Looking through crystals with the Heusler structure for a given density

I looked for a crystal among 10 crystals with the Heusler structure whose density is 8.841 g/cm³, allowing 0.200 g/cm³ either way, using optB88-vdW in CP2K on one candidate at a time. I already have the mean atomic mass for all candidates, as follows.

\begin{tabular}{lr}
\hline
candidate & mean atomic mass (u) \\
\hline
NbAlRu2 & 80.5 \\
Mg2AgAu & 88.4 \\
YPd2Sn & 105.1 \\
CaCdPd2 & 91.3 \\
Al2NiRu & 53.4 \\
Al2CoRu & 53.5 \\
Al2RhRu & 64.5 \\
LuPd2Sn & 126.6 \\
AlRu2Mo & 81.3 \\
CaCdPt2 & 135.7 \\
\hline
\end{tabular}

I rely on a trend seen in earlier results for crystals with the Heusler structure: those with a higher mean atomic mass mostly have a higher density.

1. The first run, on LuPd2Sn, gives 10.934 g/cm³.
2. That is too high, so I take a crystal with a lower mean atomic mass: Mg2AgAu, with 88.4 u. It gives 8.028 g/cm³.
3. The last two results define a straight line that reaches the target at a mean atomic mass of about 99.1 u. Of the candidates not yet calculated, YPd2Sn (105.1 u) is closest, and its result is 8.756 g/cm³.

The result is close enough to 8.841 g/cm³, which makes this the crystal I was after.